Calculations with HSE06@PBE in GPAW are used to identify which of 11 films with (100) faces has an ionisation energy of 8.413 eV, within 0.100 eV. The candidates are treated one at a time. Prior to these calculations, all structures were relaxed with r2SCAN.

Values of the band gap, known from earlier calculations, are tabulated below for all candidates.

```
candidate      crystal structure    film  band gap (eV)
RbAuI3(100)                 C2/m  17.6 Å          1.135
Mg4Zn3O7(100)               C2/m   9.5 Å          3.333
Cd6TeS5(100)                  C2  18.9 Å          1.899
AlIn2Sb3(100)              I-4m2   9.2 Å          1.315
HfSnO4(100)                 Cmmm  10.1 Å          2.830
Cd2SeS(100)               Pmn2_1   6.4 Å          2.426
GaAlN2(100)               Pca2_1  10.9 Å          3.419
In2O3(100)                  C2/m  11.6 Å          2.077
Ga5As3P2(100)               Imm2   3.9 Å          2.400
Al2GaAs3(100)               Imm2  12.1 Å          1.697
BiPO4(100)                  Cmcm  10.5 Å          4.698
```

Within films with (100) faces, earlier results show a higher ionisation energy mostly accompanying a larger band gap, which guides the selection.

Starting with Cd2SeS(100), the calculation gives an ionisation energy of 6.362 eV. This is too low, so a crystal with a larger band gap is taken next: BiPO4(100), whose band gap is 4.698 eV. It gives 8.430 eV. The result matches the target of 8.413 eV, so this is the crystal that was looked for.